The aim is a band gap of 2.5 eV (within 0.1 eV) among 10 crystals of space group R3m. WC calculations in SIESTA 5.4.2 treat one candidate at a time. The structures used here come from relaxations with PBEsol.

For every candidate, mean atomic mass is known in advance:

```
candidate     mean atomic mass (u)
AlInAsN                       57.7
Al2Ga3Bi2Sb3                 104.6
AlGa4AsP4                     50.5
MgAlInO4                      32.9
Zn2PI                         72.2
AlB4N5                        14.0
TaSi4C5                       35.3
ZrGe2N4                       41.8
Al2Ga3Bi2As3                  90.6
Sc2O3                         27.6
```

For crystals of space group R3m, earlier results show that a higher mean atomic mass mostly goes with a smaller band gap. This trend guides the choice of the next candidate.

Starting with TaSi4C5 yields 0.0 eV. Since the value is too low, AlB4N5 is tried next, having a lower mean atomic mass of 14.0 u. It yields 2.6 eV. Since this agrees with the target of 2.5 eV, the search ends with this crystal.